Goal: find the pressure that brings the lattice parameter a of ZrNbPb2O6 (P4/mmm) to 5.736 Å, give or take 0.006 Å. Method: r2SCAN, code: VASP. Calculations can be done at 0, 4, 8 and 12 GPa, and at no other setting.

Our first setting is 0 GPa. It gives 5.813 Å. Our last value was too high, and since pressure usually shortens the lattice parameters, we know where to look next. The run at 4 GPa gives 5.772 Å. A linear estimate from the last two runs points to about 7.5 GPa. We run at the closest available setting, 8 GPa, and get 5.735 Å. The result lies within the tolerance, and we stop the search at this point.